Looking through crystals that contain niobium for a given band gap

This entry searches 10 crystals that contain niobium for one with a band gap of 4.640 eV, allowing 0.070 eV. I calculate candidates in turn with HSE06@PBE, using GPAW 26.7.0. These calculations start from structures relaxed earlier with PBE. The mean atomic mass of each candidate is already known and is listed below.

| candidate | mean atomic mass (u) |
|---|---|
| YNbO4 (P2_1) | 41 |
| SrLi2Nb2O7 (I4/mmm) | 33 |
| TaNbAg2O6 (Cm) | 59 |
| NbAlO4 (I4_1/a) | 31 |
| Y2NbBiO7 (Imma) | 54 |
| KNbF6 (P4_2/mcm) | 31 |
| LaNbGe2O6 (Amm2) | 47 |
| LuNbO4 (P-4m2) | 55 |
| Ba3MgNb2O9 (P-3m1) | 51 |
| NbGaPb2O6 (P4/mmm) | 67 |

Among crystals that contain niobium, the mean atomic mass and the band gap have mostly moved in opposite directions in earlier results: where the mean atomic mass is higher, the band gap is usually smaller. The search uses this as a guide.

1. I start with NbGaPb2O6, which gives 2.852 eV.
2. Since the value is too low, a lower mean atomic mass is needed. Ba3MgNb2O9 has 51 u and gives 4.650 eV.

The search is complete after two runs, since this crystal is the one that was looked for.